Among 16 crystals that contain gallium, I looked for one with a band gap of 3.55 eV, give or take 0.20 eV. Each candidate was calculated separately with r2SCAN+D3(BJ)-ATM in the unnamed plane-wave code. Earlier calculations give the following volume per atom for the candidates:

```
candidate         structure  volume per atom (Å³)
Ga4In4Bi3SbAs4          R3m                  29.4
GaInTe3                 R32                  29.9
ScGaO3                  R3c                  10.5
GaInSe2                 R3m                  27.1
GaInS3                  R32                  20.0
AlGaInP3               P3m1                  21.9
GaS             zinc blende                  24.4
GaAuSe2               I-42d                  24.3
AlGaAg2S4               I-4                  21.1
Ga4Se3S                  Pm                  24.0
Ga2SiGeO7                Cm                  10.9
LaGaO3                 R-3c                  11.7
GaInCu2O4              C2/m                  12.2
Sc3GaO6                  R3                  11.8
GaInAg2O4              C2/m                  13.2
Ga5InP6                  Cm                  20.9
```

What helps here is that, in earlier results for crystals that contain gallium, a larger volume per atom has mostly come with a smaller band gap. So the volume per atom can guide which one to check. I started with Ga5InP6, which gives 1.75 eV. Too low. Moving to a smaller volume per atom, the next candidate is GaInAg2O4 (13.2 Å³), which gives 0.86 eV. GaInAg2O4 went in the opposite direction to what the volume per atom suggested, so the volume per atom is only a rough guide. Since the result is below the target, I picked a crystal with a smaller volume per atom, Ga2SiGeO7 with 10.9 Å³, and got 3.63 eV. It's within the tolerance, so this is the one. Total: three runs.